# Search over biaxial strain in the (001) plane for the target strain normal to the plane of BaTiO3 (cubic perovskite)

At which biaxial strain in the (001) plane does the strain normal to the plane of BaTiO3 (cubic perovskite) come to 2.35 %, within 0.20 %? Calculations with rigid-ion Morse in LAMMPS 22 Jul 2025 answer this. Only the settings -2, -1, +1 and +2 % can be run.

The first run, at +1 %, gives -1.11 %. The current value is too low. Since a crystal that is stretched in a plane usually gets thinner across it, the next run uses -2 %. It gives 2.46 %. This satisfies the tolerance, so no further runs are needed. Total: two runs. By interpolation between the runs, exactly 2.35 % corresponds to about -1.91 %.